For TiMnO3 (R3c), the volume per atom depends on the pressure. We look for the setting that gives 9.959 Å³, within 0.030 Å³, using PBEsol in GPAW. The available settings are limited to 0, 2.5, 5, 7.5 and 10 GPa. Other settings cannot be computed.

Our first run is at 0 GPa. It yields 10.465 Å³. Here the result is too high. Since pressure lowers the volume per atom, we can tell where to look rather than guess. The next run uses 2.5 GPa, and it yields 10.323 Å³.

Drawing a straight line through the last two results, we expect the target near 8.9 GPa. We run at 10 GPa, the closest setting available, and obtain 9.952 Å³. This meets the target of 9.959 Å³ within the tolerance. The search took three runs.

Here are all the runs from this text, set out in order. The first row is the first run made.

| pressure (GPa) | volume per atom (Å³) |
|---|---|
| 0 | 10.465 |
| 2.5 | 10.323 |
| 10 | 9.952 |